Which of 12 crystals that contain niobium comes to a density of states near the Fermi level of 0.323 states/eV per atom, give or take 0.010 states/eV per atom? To find out, PBEsol calculations in Quantum ESPRESSO are run for one candidate at a time.

Earlier calculations give the mean nearest-neighbour distance of each candidate, as listed in the table below.

| candidate | mean nearest-neighbour distance (Å) |
|---|---|
| BaNbMnAs2 (I-4m2) | 2.7108 |
| ZrNbSiGe (Pmmm) | 2.6484 |
| NbCrW2C4 (Pmm2) | 2.1339 |
| TaNbO4 (Cmmm) | 2.0110 |
| Sr2NbRuO6 (I4/m) | 2.1090 |
| TiNbCN (I4_1md) | 2.1270 |
| ZrNbCN (P4/mmm) | 2.2388 |
| Nb2W (Fmmm) | 2.7589 |
| TaNbSi2 (Pmm2) | 2.6452 |
| Hf3NbN4 (C2/m) | 2.2129 |
| Ta2NbP3 (P-6) | 2.4179 |
| NbPb2SbTe6 (P-3m1) | 2.8984 |

The choice is guided by earlier results for crystals that contain niobium, in which the mean nearest-neighbour distance and the density of states near the Fermi level mostly rise together.

1. The search opens with BaNbMnAs2, for which the result is 0.491 states/eV per atom.
2. That is too high, so a crystal with a smaller mean nearest-neighbour distance is chosen next: Ta2NbP3, whose mean nearest-neighbour distance is 2.4179 Å. It gives 0.396 states/eV per atom.
3. Following a straight line through the last two results, the target should lie at a mean nearest-neighbour distance of about 2.1928 Å. The nearest candidate still available is Hf3NbN4, with 2.2129 Å, and it gives 0.317 states/eV per atom.

This meets the target of 0.323 states/eV per atom within the tolerance, so this crystal is the match, after three runs.